Search for the share of Zn replaced by Mg that gives Zn2CdO3 (R3) the wanted formation energy

For Zn2CdO3 (R3), the share of Zn replaced by Mg was sought at which the calculated formation energy equals −1.584 eV/atom within 0.040 eV/atom. All runs used MACE-MPA-0 in MACE 0.3.16. At 0, 25, 50, 75 and 100 %, and at no other setting, runs could be performed.

The first run, at 0 %, gives −1.402 eV/atom. At the outermost setting the value already exceeded the target, which leaves settings on one side only. Of these, 25 % is run next, with a result of −1.603 eV/atom. The result meets the target of −1.584 eV/atom within the tolerance, which ends the search.